Target minimum optical phonon frequency within crystals that contain zinc

Task: among 8 crystals that contain zinc, find one with a minimum optical phonon frequency of 42 cm⁻¹ to within 1 cm⁻¹. Candidates are calculated one after another with SG4 in VASP. We already have the mean atomic mass for all candidates, listed here:

```
candidate           mean atomic mass (u)
Sc2ZnGa (P4/mmm)                    56.3
ZnS (wurtzite)                      48.7
ZnHg3Te4 (P-43m)                   147.2
ZnCu2GeSe4 (I-42m)                  72.6
Mg5ZnTe6 (P-31m)                    79.4
Zn2GaAgTe4 (I-42m)                 102.3
ZnCdSeS (Pmm2)                      72.2
TiZnO3 (R-3)                        32.2
```

In earlier results for crystals that contain zinc, those with a higher mean atomic mass mostly showed a lower minimum optical phonon frequency. So we lean on the mean atomic mass when choosing. Starting with ZnCdSeS: 57 cm⁻¹. Since the value exceeds the target, the next candidate is Mg5ZnTe6, whose mean atomic mass is higher at 79.4 u. Its result is 42 cm⁻¹. That matches 42 cm⁻¹ within the tolerance, so this is our crystal.